### Si2Ge3Sn (Imm2): setting the uniaxial stress by strain along [001] under uniaxial stress

The aim is to find the strain along [001] under uniaxial stress at which the uniaxial stress of Si2Ge3Sn (Imm2) reaches −0.38 GPa, to within 0.08 GPa. Calculations with optB88-vdW in VASP 6.6.1 are used for this. Calculations are restricted to -1, -0.5, +0.5 and +1 %, with no values in between.

A first run at +0.5 % yields 0.41 GPa. The value so far is too high. Since more stretching needs more tensile stress, the next setting is −0.5 %, which gives −0.41 GPa. This is within the tolerance, so the search ends.